For Ga2O3 (R-3c), we vary the strain along [1-100] under uniaxial stress until the minimum optical phonon frequency matches 139.77 cm⁻¹ within 0.60 cm⁻¹. All runs use PBEsol in the unnamed plane-wave code. The available settings are limited to 0, +1.5, +3 and +4.5 %.

At 0 %, the first calculation yields 152.19 cm⁻¹.

The result at the extreme setting exceeds the target, which leaves settings on a single side. Of these, +3 % is the next to run, and it returns 146.06 cm⁻¹.

The last step went the right way but not far enough, so we continue to +4.5 %. This gives 139.38 cm⁻¹.

The result meets the target of 139.77 cm⁻¹ within the tolerance, so the search stops after three runs.